Ca3Hf3Cd2C2 (P-4m2): setting the strain normal to the plane by biaxial strain in the (001) plane

Our goal here: a strain normal to the plane of -2.16 % for Ca3Hf3Cd2C2 (P-4m2), within 0.20 %, by choosing the right biaxial strain in the (001) plane. All runs are done with PBEsol in GPAW. The settings we are able to run are -3, -1.5, +1.5 and +3 %, and no others.

At -1.5 %, our first calculation gives 1.19 %. It helps to remember that a crystal that is stretched in a plane usually gets thinner across it. Our value is too high, so +3 % is the next setting on the right side, and it gives -2.12 %. That is close enough to -2.16 %, and the search ends after two runs.